### Finding a crystal with a chosen effective electron mass among crystals of space group P3m1

The aim is to find, among 10 crystals of space group P3m1, one with an effective electron mass of 0.356 mₑ within 0.010 mₑ. Candidates are calculated one at a time with GLLB-SC in GPAW. The crystal structures had been relaxed beforehand with a different method, PBEsol. The minimum direct gap of every candidate is known from previous calculations and is tabulated as follows.

```
candidate   minimum direct gap (eV)
ScAlN2                        5.799
ScCuS2                        2.872
Y3Sc2GaN6                     2.184
BeCd3Se2S2                    2.012
Zn4SeS3                       2.900
Cd3HgSeS3                     1.281
ZnCdSe2                       1.610
Pb3TeSeS                      1.040
MgCd2Te2Se                    1.963
Al2GaP3                       3.277
```

Among crystals of space group P3m1, a larger minimum direct gap has in earlier results mostly gone with a larger effective electron mass. The search makes use of this.

The search begins with MgCd2Te2Se. Its effective electron mass is calculated as 0.132 mₑ. This is too low, so a crystal with a larger minimum direct gap is taken next: Al2GaP3, whose minimum direct gap is 3.277 eV. It gives 0.348 mₑ. This crystal fulfils the requirement. No further candidates are examined.